Which of the crystals of space group Amm2 comes closest to the wanted net spin moment per atom

This search runs through 9 crystals of space group Amm2 to find a net spin moment per atom of 1.475 μB, allowing 0.050 μB. Calculations with PBE in CP2K 2026.2 are done for one crystal at a time.

The density of states near the Fermi level of each candidate is known from earlier calculations and is listed below.

```
candidate    DOS within 0.2 eV of the Fermi level (states/eV per atom)
Ti2TaCo3Ge3                                                        0.7
Ga2FeAg                                                            0.5
Co9Cu                                                              0.8
Zr2VRu3Si3                                                         0.6
Hf3VCN3                                                            0.3
NaLaNi2O4                                                          0.3
Zr2VIr3Si3                                                         0.5
CaMn5Ir2                                                           0.9
CaVSeO2                                                            0.3
```

Earlier results for crystals of space group Amm2 show that those with a higher density of states near the Fermi level mostly have a larger net spin moment per atom. This guides the choice. Hf3VCN3 is calculated first and gives a net spin moment per atom of 0.147 μB. A value below the target calls for a higher density of states near the Fermi level. The choice is Ti2TaCo3Ge3, whose density of states near the Fermi level is 0.7 states/eV per atom, and its result is 0.190 μB. This is too low, so a crystal with a higher density of states near the Fermi level is next: CaMn5Ir2, with 0.9 states/eV per atom. It gives 2.444 μB. A straight line through the last two results puts the target at a density of states near the Fermi level of about 0.8 states/eV per atom. Of the remaining candidates, Co9Cu is nearest, with 0.8 states/eV per atom. It gives 1.498 μB. This is the crystal sought. The search ends after four runs.